This record follows a search for the share of Sc replaced by Al that brings the bulk modulus of Sc5GaN6 (C2/m) to 237.87 GPa, within 2.00 GPa. All runs used PET-OMAD-S in UPET. Keep in mind that runs exist for 20, 60, 80 and 100 % only.

Starting at 60 %, we obtain 219.30 GPa.

The result is below the target. A single run does not tell us the direction, so a second one follows at 100 %, giving 256.44 GPa.

A linear estimate from the last two runs puts the target near 80 %. We use the closest available setting, 80 %, and get 237.10 GPa.

That is close enough to the target of 237.87 GPa, and the search ends after three runs.